This exercise finds the pressure giving MgGeO3 (R-3) a minimum direct gap of 3.91 eV, within 0.02 eV. All runs are revPBE+D3(BJ) calculations in CP2K. Only the settings 0, 1.5, 3 and 6 GPa are available for runs.

The search begins at 0 GPa, with a result of 3.82 eV. The first result, taken at an end of the range, was too low. This leaves only one direction open. Running with 3 GPa gives 3.98 eV. The last two runs define a line that meets the target near 1.7 GPa. Running at 1.5 GPa, the nearest setting, gives 3.90 eV. The result lies within the tolerance, and the target of 3.91 eV is met after three runs.